Progress on finding the strain along [100] under uniaxial stress that gives Al3CoPtIr (P4mm) the wanted transverse strain

We have been determining, by calculation with PET-OMat-S in UPET, which strain along [100] under uniaxial stress gives Al3CoPtIr (P4mm) a transverse strain of 0.357 % to within 0.070 %. The calculations could only be carried out at -1.6, -0.8, +0.8 and +1.6 %, so the answer has to be read from these settings.

The search opened with a run at +1.6 %, which gave -0.694 %.

Since a crystal that is stretched in one direction usually shrinks across it, and the value found so far was too low, the search shifted to +0.8 %, where the result was -0.318 %.

The last two runs, joined by a straight line, point to about -0.64 %. At -0.8 %, the nearest setting we could use, the calculation gave 0.389 %.

Since this is within the tolerance, the search was complete.